Here the task is to find, among 10 crystals of space group I-4 that contain fluorine, a crystal with a formation energy of −3.411 eV/atom, within 0.060 eV/atom. The formation energy is calculated in VASP with PBE+U, candidate by candidate.

Previous calculations provide the volume per atom for all candidates.

```
candidate  volume per atom (Å³)
Li2HfFeF8                 10.97
KFe4F13                   12.04
NaNi4F13                  11.34
RbMn4F13                  15.79
Li2TiMnF8                 10.75
KCr4F13                   12.10
Li2ZrMnF8                 11.33
NaCo4F13                  11.73
CsNi4F13                  16.75
Li2ZrFeF8                 11.09
```

Among crystals of space group I-4 that contain fluorine, a larger volume per atom has mostly gone together with a higher formation energy in earlier results, and the choice of candidates follows this trend.

The search starts with KFe4F13, which gives −2.555 eV/atom.

To bring the value down, a crystal with a smaller volume per atom is needed. Li2HfFeF8, with 10.97 Å³, gives −3.468 eV/atom.

The result agrees with −3.411 eV/atom within the tolerance, which identifies this crystal as the one sought.